## Solution sheet: change in volume per atom of point defects in crystals that contain iron

Which of 12 point defects in crystals that contain iron has a change in volume per atom of 0.644 %, within 0.100 %? The change in volume per atom is calculated for one candidate at a time, with PET-MAD-S 1.6 in UPET. Each candidate has a known distance to the site's neighbours from earlier calculations. See the table.

```
candidate   crystal structure                                         defect  mean distance to neighbours (Å)
VAlFe2                   Immm  25% Zn, +2% biaxial strain in the (110) plane                            2.531
Zr6FeTe2                P-62m                     Br-doped, cell of 27 atoms                            2.988
Zr2FeRuSe2                R3m                                       12.5% As                            2.802
LiFeP                  P4/nmm                                         25% Sb                            2.472
LaFe4P12                 Im-3                                       12.5% Al                            2.463
SrFe2As2               I4/mmm                                         10% Sn                            2.482
Zr2Fe                  I4/mcm                     Cu-doped, cell of 24 atoms                            2.783
TiFe2Sn               Heusler                                         25% Al                            2.526
MnFeNi                   P3m1                                         25% Cr                            2.447
Be5Al4Fe2                C2/m                     Zn-doped, cell of 33 atoms                            2.275
FeTe2                    Pnnm                                         25% Co                            2.584
HfCrFe2                P4/mmm                                       12.5% Zr                            2.812
```

Earlier results for point defects in crystals that contain iron help here. In these, the change in volume per atom is mostly smaller when the distance to the site's neighbours is larger.

1. The calculation for Zr2FeRuSe2 with 12.5% As comes first. It gives a change in volume per atom of 0.158 %.
2. Too low. Next is Cu-doped Zr2Fe, whose distance to the site's neighbours is smaller (2.783 Å). The result is 0.400 %.
3. That is too low. So a crystal with a smaller distance to the site's neighbours is next: FeTe2 with 25% Co, with 2.584 Å. It gives 0.585 %.

The result meets 0.644 %. This is the crystal we sought, found after three runs.